Using Stillinger-Weber in LAMMPS, we searched for the biaxial strain in its plane at which the mean nearest-neighbour distance of WTeS (single layer) equalled 2.512 Å within 0.001 Å. Runs could be carried out only at -1, -0.5, 0, +0.5 and +1 %, so the search was restricted to these settings.

We began at +1 % and obtained 2.540 Å.
Given a value that was too high, and given that stretching a crystal usually moves its atoms apart, the search moved to 0 %. The calculation returned 2.526 Å.
The linear estimate from the last two runs was about -1.00 %. The closest setting available was -1 %, and it gave 2.512 Å.
With the result inside the tolerance around the target of 2.512 Å, the search finished after three runs.

All runs from this exercise are collected in the following table in the order in which they were made.

| strain (%) | mean nearest-neighbour distance (Å) |
|---|---|
| 1 | 2.540 |
| 0 | 2.526 |
| -1 | 2.512 |